At which strain along [11-20] under uniaxial stress does Si5Ge (P3m1) have a density of 2.910 g/cm³? A deviation of up to 0.005 g/cm³ is accepted. The search uses r2SCAN calculations run in VASP 6.6.1. The set of accessible settings is limited to -2.4, -1.2, 0, +1.2 and +2.4 %.

The first run is made at 0 %. It gives 2.877 g/cm³. The current value is too low. It is known that stretching a crystal usually lowers its density. The next setting is chosen on that basis. The run uses -1.2 %. It gives 2.900 g/cm³. The last change helped but fell short. The next setting, -2.4 %, lies further in the same direction. It gives 2.923 g/cm³. Between -2.4 % and -1.2 % there is no further setting. Their results enclose the target of 2.910 g/cm³. Each result is outside the tolerance. The nearest is -1.2 %. It gives 2.900 g/cm³. The target would be reached at about -1.7 % on a straight line.